**Selecting from crystals that contain aluminium by minimum direct gap**

The minimum direct gap should be 2.2 eV, within 0.2 eV. Candidates: 13 crystals that contain aluminium, calculated in turn with LDA in VASP 6.6.1. All geometries come from a prior relaxation with r2SCAN. Each candidate's mean atomic mass is known in advance, as follows:

| candidate | structure | mean atomic mass (u) |
|---|---|---|
| AlGa2Sb3 | C222_1 | 88.6 |
| Al3Ga2InAs6 | P3m1 | 65.4 |
| Al3Ga2InP6 | P3m1 | 43.4 |
| AlGa3In2N6 | P31m | 45.8 |
| La2Y2Al2O9 | P3m1 | 43.6 |
| YAl2InO6 | Cm | 35.4 |
| LaYAl2O6 | P4/mmm | 37.8 |
| Al3Ga4Sb7 | R3m | 86.6 |
| Al5GaAs2P4 | Cm | 39.9 |
| YScAl2O6 | P-3m1 | 28.4 |
| K2NaAlF6 | Fm-3m | 24.2 |
| Al3Ga2InN6 | P3m1 | 34.9 |
| AlGa4N5 | R3m | 37.6 |

Earlier results for crystals that contain aluminium show that those with a higher mean atomic mass mostly have a smaller minimum direct gap. This guides the choice of the next candidate.

1. Starting with LaYAl2O6: 3.4 eV.
2. The result is too high. Moving to a higher mean atomic mass, La2Y2Al2O9 at 43.6 u gives 2.1 eV.

That is within the tolerance around the target of 2.2 eV, so this crystal is the answer. The search took two runs.